The task is to find, among 11 crystals of space group C2/m, the one with a volume per atom of 21.51 Å³ within 0.50 Å³. Calculations with PBE in VASP 6.6.1 treat the candidates one by one.

For every candidate, the mean atomic mass is already known and appears in the table.

```
candidate    mean atomic mass (u)
Mn3CoTe4                     91.8
Ni3Sn4                       93.0
ScAl2Ga2N5                   30.8
Mn3CrO8                      28.7
Hf5As5O2                    108.3
Sr2LaTaAs4                   99.3
TaAl6W                       65.8
In4GeO8                      50.8
Er4InCo2Ge4                 108.4
Zr3NiGe3                     78.6
HfSi3O8                      32.6
```

Earlier results for crystals of space group C2/m show that those with a higher mean atomic mass mostly have a larger volume per atom. This guides the choice of candidates. The first candidate is ScAl2Ga2N5. Its volume per atom is 9.64 Å³. The result falls short of the target. The search moves to a higher mean atomic mass and takes Sr2LaTaAs4 (99.3 u), which gives 26.69 Å³. A straight line through the last two results reaches the target at a mean atomic mass near 78.5 u. Nearest among those left is Zr3NiGe3 (78.6 u), with a result of 17.63 Å³. The last two results, joined by a straight line, point to a mean atomic mass of about 87.5 u. Mn3CoTe4 (91.8 u) lies nearest and gives 21.54 Å³. The result for Mn3CoTe4, 21.54 Å³, matches the target of 21.51 Å³, and the search stops after four runs.